The search covers 13 crystals that contain bismuth. Minimum direct gap is calculated successively with r2SCAN+rVV10 in VASP until a value within 0.10 eV of 2.82 eV is found. Crystal structures were relaxed with PBEsol before these calculations. Mean atomic mass is already known for each candidate:

| candidate | structure | mean atomic mass (u) |
|---|---|---|
| Bi2O3 | P-42_1c | 93 |
| Pb7Bi4Se13 | C2/m | 138 |
| AlGaBi2O6 | R3 | 61 |
| KLiBi2O6 | R3 | 56 |
| Ba2TaBiO6 | R-3 | 76 |
| LuAl2BiO6 | P4/mmm | 53 |
| Ca3BiPO8 | R3m | 38 |
| ScBiO3 | Cc | 60 |
| BiSbSe3 | Pnma | 114 |
| LuYBi2O6 | P3m1 | 78 |
| LiNbBi2O6 | Pm | 61 |
| Al5BiSb4 | R3m | 83 |
| TlBiTe2 | R-3m | 167 |

Earlier results for crystals that contain bismuth show that those with a higher mean atomic mass mostly have a smaller minimum direct gap. This guides the choice of candidates. The search starts with LuAl2BiO6, which gives 3.27 eV. The value is too high. AlGaBi2O6, whose mean atomic mass is higher at 61 u, is calculated next and gives 3.57 eV. With AlGaBi2O6, the search moved away from the target, showing that mean atomic mass is not all that counts. Since the value is above the target, Bi2O3 is chosen for its higher mean atomic mass (93 u). Result: 1.76 eV. Linear estimate from the last two results: mean atomic mass ≈ 74 u. Nearest remaining candidate: Ba2TaBiO6 (76 u), result 2.87 eV. The crystal sought has been found, after four runs.